The aim of this experiment is to find the share of Nb replaced by Ta at which ScNb3Re2 (Imm2) has a density of states near the Fermi level of 0.55 states/eV per atom, with a tolerance of 0.01 states/eV per atom. The runs use PBE in the unnamed plane-wave code. We can perform runs at 0, 33.3, 66.7 and 100 %, but at no other settings.

Run 1 is made at 0 %. It gives 0.58 states/eV per atom. The value obtained at the extreme setting used first is too high. This leaves only the settings on one side to be examined, beginning with 33.3 %, for which the calculation gives 0.55 states/eV per atom. The deviation from the target is now within the tolerance. The search therefore ends after two runs.